Cd3Br4F2 (I4/mmm): finding the pressure that gives the wanted minimum direct gap

Here we look for a pressure that brings the minimum direct gap of Cd3Br4F2 (I4/mmm) to 2.04 eV. The tolerance is 0.02 eV. The runs use PBE in GPAW. Pick from 0, 1.5, 3 and 4.5 GPa. Those are the only settings we can run.

The first run, at 0 GPa, gives 1.72 eV.

Since the first setting was at the end of the list and gave a value that is too low, the remaining settings all lie on one side. We take 3 GPa. The result is 1.99 eV.

Right direction, not far enough. We continue to 4.5 GPa and get 2.04 eV.

The search ends here, after three runs, since this result meets the target within the tolerance.